The search covers 14 point defects in crystals that contain hafnium and looks for a change in volume per atom of 2.141 % within 0.100 %. Each candidate is calculated in turn with PBE+D3(BJ) in VASP. From earlier calculations, the candidates have the following values of distance to the site's neighbours:

```
candidate    crystal structure                      defect  mean distance to neighbours (Å)
HfSnSeS3                  P3m1  Zr-doped, cell of 24 atoms                            2.622
ZrHf2SnS8                 P2/m  Ti-doped, cell of 24 atoms                            2.462
HfSnSe4                   P2/m  As-doped, cell of 24 atoms                            2.672
HfSnSe2S2                   Pm  Ti-doped, cell of 24 atoms                            2.530
Hf2SnS6                  P-3m1  Br-doped, cell of 36 atoms                            2.769
Hf4Te3Se3S2               P3m1  Bi-doped, cell of 36 atoms                            2.928
Hf4Se7S                     Cm  Te-doped, cell of 24 atoms                            2.876
ZrHfS4                   P-3m1   I-doped, cell of 36 atoms                            2.971
Hf3ReS8                  P-6m2  In-doped, cell of 36 atoms                            2.636
ZrHf2SeS5                 P3m1  Sb-doped, cell of 36 atoms                            2.945
Hf3Se2S4                 P-3m1  As-doped, cell of 36 atoms                            2.714
HfSn2SeS5                 P3m1  Sb-doped, cell of 36 atoms                            2.969
ZrHf3SeS7                   Cm  Nb-doped, cell of 24 atoms                            2.500
HfPt2Te5Se                P3m1   I-doped, cell of 36 atoms                            2.795
```

Earlier results for point defects in crystals that contain hafnium indicate that those with a larger distance to the site's neighbours mostly have a larger change in volume per atom, and the search uses this.

First, Te-doped Hf4Se7S is calculated. Its change in volume per atom is 1.622 %.

Next, with a larger distance to the site's neighbours: Sb-doped ZrHf2SeS5 (2.945 Å), giving 0.122 %.

For Sb-doped ZrHf2SeS5, the result moved the wrong way despite its distance to the site's neighbours, so the rule of thumb is not exact. The search goes on. Since the value is too low, the next candidate is I-doped ZrHfS4, whose distance to the site's neighbours is larger (2.971 Å). Result: 2.083 %.

This crystal is the match, found after three runs.